This search covers 14 crystals of four elements. The target shear modulus is 89.0 GPa, within 3.0 GPa. Candidates are calculated one after the other with SevenNet-l3i5 in SevenNet 0.13.0. Table: formation energy for each candidate, from earlier calculations.

```
candidate   structure  formation energy (eV/atom)
HfNbPb2O6        I4/m                      -2.222
SrCaHf2O6        Imm2                      -3.385
ZnHgPb6Te8       P2/m                      -0.331
ZnCuSn2O4        P4mm                      -1.083
MgZn2SiO5      P4/nmm                      -2.102
Hf2TiNbO8        Cmm2                      -3.094
SrHf2PbO6      P4/mmm                      -2.953
MnFeNiPd         Pmmm                      -0.047
Mn6CoIrN2       Fm-3m                      -0.103
Na2TaNbO6          C2                      -2.496
Sr2SiGeO6      P4/mmm                      -2.440
PdPtSiGe           Pm                      -0.559
Sr2AlBiO6      P4/mmm                      -2.163
LaDyNi2C4        Amm2                      -0.376
```

Among crystals of four elements, a higher formation energy mostly goes with a lower shear modulus, according to earlier results. We use this to choose the next candidate.

Mn6CoIrN2 is calculated first. The shear modulus is 34.6 GPa. Below the target. Next candidate: HfNbPb2O6, with a lower formation energy of -2.222 eV/atom. Result: 49.0 GPa. The result is too low. Next is a crystal with a lower formation energy: SrCaHf2O6, with -3.385 eV/atom. It gives 86.3 GPa. This crystal meets the target. The search is complete.